**CaS (rock salt): the biaxial strain in the (001) plane needed for a target strain normal to the plane**

For CaS (rock salt), the biaxial strain in the (001) plane is sought that brings the strain normal to the plane to -0.568 %, within 0.050 %, using PET-MAD-S 1.6 calculations in UPET 0.3.1. The accessible settings are limited to -1.5, -0.75, +0.75 and +1.5 %.

Starting at -0.75 %, the value is 0.268 %.

The current value is too high, and a crystal that is stretched in a plane usually gets thinner across it. This points to +1.5 % as the next setting. It gives -0.535 %.

The result lies close enough to -0.568 %, within the tolerance, and the search is complete.